### MnSnO3 (R-3): finding the pressure that gives a target mean nearest-neighbour distance

The question addressed by these PBEsol calculations in Quantum ESPRESSO is at which pressure the mean nearest-neighbour distance of MnSnO3 (R-3) equals 2.0619 Å, within a tolerance of 0.0010 Å. Runs can be performed at 0, 2.5, 5 and 7.5 GPa, and at no settings in between.

At 2.5 GPa, the first calculation gives a value of 2.0536 Å.

At this point the result is too low. It is known that pressure usually brings the atoms closer together. This points the search toward 0 GPa, where the value is 2.0624 Å.

This is within the tolerance of the target, so the search ends here.